# Tuning the lattice parameter a of NaCrSe2 (C2/m) by varying the pressure

Using PBE in Quantum ESPRESSO, we searched for the pressure at which the lattice parameter a of NaCrSe2 (C2/m) came to 6.403 Å, within 0.008 Å. For this question, the available settings were 0, 1, 2 and 3 GPa, and each run used one of these values.

The first setting tried was 0 GPa, and the result was 6.458 Å. At this point the value was too high. From physics, pressure usually shortens the lattice parameters. Following this, 1 GPa was run next and gave 6.417 Å. The last step had not gone far enough, although the direction was correct. The next run, at 3 GPa, gave 6.343 Å. With the target between the results at 1 GPa and 3 GPa, the next setting was 2 GPa, between those two. The run gave 6.379 Å. The search ended without a suitable setting. The target of 6.403 Å lay between the results for 1 GPa and 2 GPa, which are neighbouring settings, but neither result was within the tolerance. The closer one was 1 GPa, with 6.417 Å, and a straight line between the two results reached the target at about 1.4 GPa.